### On the choice of biaxial strain in the (001) plane that gives SiGeSn (Cm) a desired mean nearest-neighbour distance

For SiGeSn (Cm), the aim is to find the biaxial strain in the (001) plane at which the mean nearest-neighbour distance comes to 2.4895 Å within 0.0020 Å. Calculations with PBE, carried out in VASP, settle the matter. The search is confined to the settings -1.6, -0.8, 0, +0.8 and +1.6 %, since these are the only ones at which a run can be made.

Starting at 0 %, one obtains 2.4794 Å. It is known that stretching a crystal usually moves its atoms apart. With the current value too low, this fixes the side on which the search must continue, and the run with +0.8 % returned 2.4884 Å. This meets the target 2.4895 Å within the tolerance, which concludes the search after two runs.